Finding the pressure that gives SrMgSO (R3m) a chosen effective electron mass

We want the pressure at which SrMgSO (R3m) has an effective electron mass of 0.32 mₑ, give or take 0.01 mₑ, and find it with PBE in VASP 6.6.1. The runs are restricted to 0, 4, 8 and 16 GPa. No other settings can be used.

We start at 0 GPa, which gives 0.30 mₑ.

With the first run at the end of the available range and its result too low, the search can only move one way. Next is 4 GPa, which gives 0.32 mₑ.

This meets the target of 0.32 mₑ within the tolerance, so no further runs are needed.